This section searches for the strain along a shortest lattice vector under uniaxial stress that brings the minimum optical phonon frequency of SnS2 (single layer) to 170.6 cm⁻¹, to within 1.0 cm⁻¹, using PBE calculations in SIESTA. Calculations can be run only at the settings 0, +1, +2 and +4 %, so the answer has to be taken from among these values.

A first run is made at 0 %. It gives 190.6 cm⁻¹. The first run used a setting at one end of the available range, and its result was too high. Only settings on one side of it remain, so the next run uses +2 %, which gives 187.3 cm⁻¹.

The result approached the target but fell short, so the search continues at +4 %, which gives 170.9 cm⁻¹. The result lies within the tolerance, and the search stops here.